# Finding the biaxial strain in the (0001) plane that gives MoS2 (P6_3/mmc) a chosen effective electron mass

The question here is at which biaxial strain in the (0001) plane the effective electron mass of MoS2 (P6_3/mmc) reaches 0.526 mₑ, to within 0.007 mₑ. We answer it with LDA calculations in VASP 6.6.1. The runs are restricted to -2, -1, 0 and +1 %. No other settings can be used.

Starting at 0 %, the result is 0.539 mₑ.

Too high, then, and with one run there is no telling which direction helps. A run at −2 % follows and yields 0.475 mₑ.

Between −2 % and 0 % the result crosses the target, so we run at −1 %, which sits between the two. This yields 0.503 mₑ.

None of the available settings is within the tolerance. The target, 0.526 mₑ, falls between the results for −1 % and 0 %, and these two are neighbours. Of the two, 0 % is closer, with 0.539 mₑ. Drawing a straight line between the two results gives about −0.4 % for the target.